The aim is to find the share of Zn replaced by La that gives ZnO (zinc blende) a lattice parameter a of 4.604 Å, to within 0.050 Å. Runs with PBE in SIESTA settle the question. Runs are available only at the following settings: 0, 25, 75 and 100 %.

The first run, at 25 %, gives 4.913 Å. The value is above the target, and a single run cannot tell the direction. A second run at 75 % gives 5.656 Å.

A straight line through the last two runs reaches the target at about 4 %. The nearest available setting is 0 %, which gives 4.602 Å. The result lies within the tolerance, and the search is finished.

Here is the full list of runs, kept in the order in which they were made.

| share replaced (%) | a (Å) |
|---|---|
| 25 | 4.913 |
| 75 | 5.656 |
| 0 | 4.602 |